Screening crystals that contain nitrogen for a specified band gap

Which of these 11 crystals that contain nitrogen reaches a band gap of 1.037 eV, within 0.080 eV? Candidates are calculated singly with SCAN in GPAW. A separate method, PBEsol, was used to relax the structures first. For each candidate, the mean atomic mass is given:

| candidate | structure | mean atomic mass (u) |
|---|---|---|
| ScInN2 | P3m1 | 46.95 |
| Sc2InN3 | P-3m1 | 41.13 |
| GaIn2N3 | P3m1 | 56.90 |
| AlGaB2N4 | Cm | 21.79 |
| YN | rock salt | 51.46 |
| YScAlInN4 | Pmm2 | 41.46 |
| GaInAsN | Pmm2 | 68.37 |
| RuMoN2 | P4/mmm | 56.26 |
| Sr2HN | R-3m | 47.56 |
| ScAl2InN4 | P4mm | 33.72 |
| Al2Ga4P3N3 | P3m1 | 38.98 |

Earlier results for crystals that contain nitrogen show mean atomic mass and band gap mostly moving in opposite directions: a higher mean atomic mass, a smaller band gap. The next candidate is chosen accordingly.

1. Calculating Al2Ga4P3N3 first yields a band gap of 0.000 eV.
2. To bring the value up, we choose a lower mean atomic mass. ScAl2InN4 has 33.72 u and gives 0.996 eV.

The search ends here: this crystal is the one sought, after two runs.